**Crystals of the CsCl type screened for a given lattice parameter a**

The question was which of 9 crystals of the CsCl type would give a lattice parameter a of 2.61 Å, with a tolerance of 0.03 Å. Candidates were calculated one after the other with RPBE in the unnamed code.

The mean atomic mass of each candidate was already known and is listed below.

```
candidate  mean atomic mass (u)
HfCo                        119
TiCo                         53
CoAl                         43
OsSi                        109
BeNi                         34
ScAl                         36
RuAl                         64
YRh                          96
LiF                          13
```

We used a trend seen in earlier results for crystals of the CsCl type: a higher mean atomic mass mostly went with a larger lattice parameter a.

The search began with HfCo. Its lattice parameter a was calculated as 3.20 Å.

The result was above the target, and we moved to a lower mean atomic mass with TiCo (53 u), which gave 3.01 Å.

Since the value was too high, the next candidate had a lower mean atomic mass. This was BeNi, with a mean atomic mass of 34 u, and it gave 2.63 Å.

This crystal met the requirement, and no further candidates were checked.